Which of 11 films that contain nickel has a density of states near the Fermi level of 0.56 states/eV per atom, within 0.03 states/eV per atom? The density of states near the Fermi level is calculated with r2SCAN in the unnamed code, one candidate at a time.

Earlier calculations provide the mean nearest-neighbour distance of all candidates. They are listed here.

| candidate | crystal structure | film | mean nearest-neighbour distance (Å) |
|---|---|---|---|
| Al2Ni9Si16(311) | – | 15 Å, Al at the surface | 2.28 |
| Ni2PtRu3(100) | Pmma | 7.4 Å | 2.47 |
| Ni9Si16Sn2(311) | – | 15 Å, Sn at the surface | 2.29 |
| Ni9Si16Ge2(311) | – | 15 Å, Ge at the surface | 2.29 |
| NiSi2(311) | fluorite | 14.6 Å | 2.29 |
| NiPdGe2(010) | P2_1/m | 5.3 Å | 2.34 |
| NiCuAgSn(010) | P2_1/m | 8.6 Å | 2.59 |
| Al5Co2NiIr2(110) | P2/m | 7.9 Å | 2.42 |
| Al6NiCuPt2(11-20) | P3m1 | 6.2 Å | 2.47 |
| Ni3Sn(10-10) | P6_3/mmc | 9.1 Å | 2.48 |
| Al4CoNiRu2(100) | I4/mmm | 6.2 Å | 2.48 |

Among films that contain nickel, a larger mean nearest-neighbour distance has mostly gone with a higher density of states near the Fermi level in earlier results. The search uses this to pick the next candidate.

1. A first calculation for NiSi2(311) yields 0.19 states/eV per atom.
2. The result falls short of the target. Al5Co2NiIr2(110), whose mean nearest-neighbour distance is larger at 2.42 Å, follows and gives 0.57 states/eV per atom.

This crystal satisfies the target, and no further candidates are needed.